Search of crystals that contain oxygen for a given mean nearest-neighbour distance

The 12 crystals that contain oxygen are searched for a mean nearest-neighbour distance of 1.6515 Å, within 0.0200 Å, by calculating one candidate at a time with PBE+D3(BJ) in VASP.

The candidates, with their known mean atomic mass:

```
candidate	mean atomic mass (u)
HfNbGe2O8 (Pmm2)	45.4
Cs2Zn3N2O (P6/mmm)	63.2
HgSO4 (F-43m)	49.4
VWMo2S3O5 (Cm)	50.2
MgGeO2 (P4mm)	32.2
Ga2Cd3Cl2O5 (I4/mmm)	52.3
CdO (zinc blende)	64.2
CuHgO2 (P3m1)	74.0
GeO2 (P3_221)	34.9
CdCu2SnO4 (C2)	52.8
Sc2CO5 (Imm2)	22.7
SnSiO4 (C2)	35.1
```

In earlier results for crystals that contain oxygen, the mean nearest-neighbour distance is mostly larger where the mean atomic mass is higher. Candidates are chosen accordingly.

The search starts with VWMo2S3O5, whose mean nearest-neighbour distance comes out as 2.0960 Å.

The result is too high, so Sc2CO5 follows, with a lower mean atomic mass of 22.7 u. It yields 1.6426 Å.

With the result inside the tolerance of the target, this crystal is the one sought. The search took two runs.